## Selection from crystals of space group P3m1 by bulk modulus

Among 12 crystals of space group P3m1, a crystal with a bulk modulus of 190 GPa within 6 GPa is sought. The candidates are calculated one after another with PET-OMAD-S+D3(BJ) in UPET. As a starting point, the mean nearest-neighbour distance of each candidate, as determined in earlier calculations, is shown below.

```
candidate	mean nearest-neighbour distance (Å)
ZnCd2HgS4	2.4254
ScGa5N6	1.9484
Al4TeSeS2	2.4226
AlGaPN	2.0434
ZnCdTe2	2.6487
GaInSb2	2.6784
Zn2NCl	2.0246
ZnSiN2	1.7725
Mg6TeSe3S2	2.5050
Zn2PCl	2.3095
AlIn2Sb3	2.7081
TiSiC2	1.9163
```

In earlier results for crystals of space group P3m1, crystals with a larger mean nearest-neighbour distance were mostly found to have a lower bulk modulus, and this was taken into account in choosing the next candidate.

Calculation of Al4TeSeS2 as the first candidate yields 37 GPa.

This result is too low, so a crystal with a smaller mean nearest-neighbour distance is taken next: ZnSiN2, with a mean nearest-neighbour distance of 1.7725 Å. It gives 191 GPa.

This crystal is therefore the one that was sought, and the search was concluded after two runs.